**Progress on matching a set minimum direct gap among crystals of space group P4/mmm that contain oxygen**

We have been working through 13 crystals of space group P4/mmm that contain oxygen to find one with a minimum direct gap of 0.758 eV, within 0.100 eV, by calculating the minimum direct gap of each candidate in turn with HSEsol in the unnamed plane-wave code. Structural relaxation had already been carried out with PBEsol before these values were calculated.

The following table lists the candidates together with their mean atomic mass, known in advance.

```
candidate   mean atomic mass (u)
YAlBi2O6                      63
Ba2SrSn3O9                    57
ZrTiPb2O6                     65
Sr2TiSnO6                     44
LaYAl2O6                      38
LaYSc2O6                      41
MgZn3O4                       36
BaCaHf2O6                     63
Ba2ScSbO6                     54
BaTi2PbO6                     54
La2LuAlO6                     58
Ba2AlSbO6                     52
KLaSn2O6                      51
```

Earlier results for crystals of space group P4/mmm that contain oxygen show that those with a higher mean atomic mass mostly have a smaller minimum direct gap, and this was used to guide the choice of candidates.

The first candidate was MgZn3O4, whose minimum direct gap came out as 4.232 eV. That was higher than wanted, so the search continued with YAlBi2O6, which has a higher mean atomic mass at 63 u. Its result was 0.689 eV. With this result the sought crystal had been found, and no further candidates were examined.